**Volume per atom of MoS2 (2H-MoS2 type) as a function of pressure**

For MoS2 (2H-MoS2 type), the pressure is sought at which the volume per atom equals 12.76 Å³ to within 0.40 Å³. Each run uses PBE+D3(BJ) in the unnamed code. The available settings are limited to -2, -1, 0, 3, 15, 30, 50, 75 and 100 GPa.

The first run, at 15 GPa, gives 14.80 Å³. The value so far is too high. Since pressure lowers the volume per atom, the next setting is 100 GPa, which gives 10.84 Å³. A straight line through the last two runs reaches the target at about 58.8 GPa. The nearest available setting is 50 GPa, which gives 12.48 Å³. This run is within the tolerance, and the search concludes after three runs.